## Selecting one of the crystals of space group Cm by its minimum optical phonon frequency

Goal: among 14 crystals of space group Cm, find one with a minimum optical phonon frequency of 104 cm⁻¹ within 4 cm⁻¹. The minimum optical phonon frequency is computed with PBE in VASP for one candidate after another.

Earlier calculations give the mean nearest-neighbour distance for each candidate, as follows.

\begin{tabular}{lr}
\hline
candidate & mean nearest-neighbour distance (Å) \\
\hline
Mg3ZnO4 & 1.988 \\
AlGaIn2Sb4 & 2.740 \\
Ga3SbAsP & 2.461 \\
Sb4Te5Se & 2.981 \\
Ti2SnPb3O9 & 2.021 \\
Y2ScInN4 & 2.321 \\
Sc2SiGeO7 & 1.764 \\
CaMgC4 & 1.631 \\
Sc2GeSnO7 & 1.896 \\
Bi2Sb2Te3Se3 & 2.912 \\
Al3SbAsP & 2.462 \\
Nb2AsP & 2.561 \\
Cs2Rb2Se3S3 & 2.738 \\
In3SbAsP & 2.655 \\
\hline
\end{tabular}

Earlier results for crystals of space group Cm show that those with a larger mean nearest-neighbour distance mostly have a lower minimum optical phonon frequency. This relation guides the choice among the candidates.

The first candidate is Sc2SiGeO7, with a minimum optical phonon frequency of 97 cm⁻¹.

Below the target, so next comes CaMgC4, whose mean nearest-neighbour distance is smaller at 1.631 Å. It gives 108 cm⁻¹.

This is the crystal I was looking for, so the search ends here.